### The transverse strain of ZnCd5SeS5 (P2) as a function of strain along [001] under uniaxial stress

To determine the strain along [001] under uniaxial stress that gives ZnCd5SeS5 (P2) a transverse strain of −0.60 % (within 0.10 %), I performed calculations with r2SCAN in VASP. Calculations are available only at the following settings: -3, -1.5, +1.5 and +3 %.

The first run, at +3 %, gives −1.18 %. It is known that a crystal that is stretched in one direction usually shrinks across it. With the current value too low, this points me towards +1.5 %, where the result is −0.59 %.

This lies within the tolerance of the target, so I end the search here, after two runs. By interpolation, the setting that gives exactly −0.60 % lies near +1.53 %.